Using LDA in VASP, we search for the pressure that gives RbMnCuN2 (P-4m2) a maximum atomic spin moment of 2.322 μB, within 0.020 μB. The crystal structures had been relaxed with PBE before these calculations. At settings other than 0, 1.5, 3, 4.5 and 6 GPa, no runs could be done.

The first run, at 3 GPa, gives 2.450 μB. This lies above the target. To find out which way to go, a second run is made at 1.5 GPa, and it gives 2.556 μB. A linear estimate based on the last two runs points to about 4.8 GPa. We therefore run at 4.5 GPa, the closest available setting, and obtain 2.325 μB. This is within the tolerance, so the search ended after three runs.